Goal: find among 9 tantalum-doped crystals that contain oxygen one with a change in volume per atom of 0.278 % within 0.040 %. Candidates are calculated one after another using r2SCAN in VASP.

The following table gives the distance to the site's neighbours of each candidate. All values come from earlier calculations.

```
candidate,crystal structure,defect,mean distance to neighbours (Å)
Hf2GeSnO8,Immm,"Ta-doped, cell of 36 atoms",2.0143
Hf2SiGeO8,I-4,"Ta-doped, cell of 24 atoms",2.1684
Ba2ZnWO6,Fm-3m,"Ta-doped, cell of 40 atoms",1.9957
ThGeO4,I4_1/amd,"Ta-doped, cell of 36 atoms",2.2437
Ba2ZrTiO6,Fm-3m,"Ta-doped, cell of 40 atoms",2.0174
Sr3V2O8,R-3m,"Ta-doped, cell of 26 atoms",1.8416
HfWO5,Cc,"Ta-doped, cell of 28 atoms",2.0149
Ba2HfO4,I4/mmm,"Ta-doped, cell of 35 atoms",2.0299
Ba2TiSnO6,Fm-3m,"Ta-doped, cell of 40 atoms",2.0168
```

The search relies on earlier results for tantalum-doped crystals that contain oxygen. In these, the change in volume per atom is mostly smaller where the distance to the site's neighbours is larger. Candidate 1 is Ta-doped Sr3V2O8. The calculated change in volume per atom is 3.041 %. The result is above the target. Ta-doped Ba2HfO4 has a larger distance to the site's neighbours (2.0299 Å) and is tried next. It gives -0.572 %. By a straight line through the last two points, the target lies at a distance to the site's neighbours of about 1.9856 Å. The next pick is Ta-doped Ba2ZnWO6 (1.9957 Å), which gives 0.256 %. This is the crystal the search was for. The search ends.